The aim is to set the share of Si replaced by Ge so that Si5SnN8 (Pm) reaches a lattice parameter b of 2.9916 Å, to within 0.0070 Å. Calculations with PBEsol in the unnamed code are used for this. Only a fixed set of settings is allowed: 0, 40, 60, 80 and 100 %.

We start at 60 %. The result is 3.0764 Å. That is too high. A second point is needed to see the trend. At 40 % the value is 3.0481 Å. From the last two runs, a linear estimate gives roughly 0 %. The closest setting we can use is 0 %. There the value is 2.9887 Å. The target is met, so the search finishes.